Among 14 crystals that contain sulfur, we look for one with a volume per atom of 17.7 Å³ within 0.5 Å³. The volume per atom is calculated for one candidate at a time with PBE in VASP. The mean atomic mass is available for all candidates and appears in the following table.

\begin{tabular}{lrr}
\hline
candidate & structure & mean atomic mass (u) \\
\hline
Be3CdS4 & Pmn2\_1 & 33.5 \\
MgBe2SeS2 & P-4m2 & 30.9 \\
Tb4S & Pm-3m & 133.6 \\
MgZn3Se3S & P2\_1 & 61.2 \\
Ga2PtS4 & P6/mmm & 66.1 \\
Ga2PdS3 & P-4m2 & 57.0 \\
SnPb2S3 & P1 & 104.9 \\
ZrSiS & P4/nmm & 50.5 \\
GaSi2S2 & R-3m & 38.0 \\
Cs2S & Pnma & 99.3 \\
WS3 & C2/m & 70.0 \\
NbTeS4 & Cmmm & 58.1 \\
HS & Imm2 & 16.5 \\
MoS2 & Pm & 53.4 \\
\hline
\end{tabular}

The choice of candidates is guided by earlier results for crystals that contain sulfur. In these, the volume per atom is mostly larger when the mean atomic mass is higher.

The search starts with Tb4S, which gives 30.3 Å³. Too high a result calls for a lower mean atomic mass. The candidate Ga2PtS4, at 66.1 u, gives 19.1 Å³. A straight line through the last two results puts the target at a mean atomic mass of about 57.7 u. Of the remaining candidates, NbTeS4 comes nearest, with 58.1 u. It gives 23.5 Å³. The value for NbTeS4 went the wrong way. This shows that the mean atomic mass is not the only factor. Since the value is too high, MgBe2SeS2 is taken next for its lower mean atomic mass of 30.9 u. The result is 17.8 Å³. The result agrees with the target of 17.7 Å³ within the tolerance. This crystal is the one looked for.